Using HSE06@PBE in GPAW, we look for the strain along [11-20] under uniaxial stress at which Ga2InN3 (P6_3mc) has a minimum direct gap of 1.58 eV, give or take 0.01 eV. The crystal structures used here had been relaxed beforehand with r2SCAN. Calculations are only available at the following settings: 0, +1, +2 and +3 %.

We start at +1 %, which gives 1.61 eV.

This is above the target, and one point is not enough to show which way to move. A second run at +2 % gives 1.58 eV. That is inside the tolerance for a target of 1.58 eV, so we stop after two runs.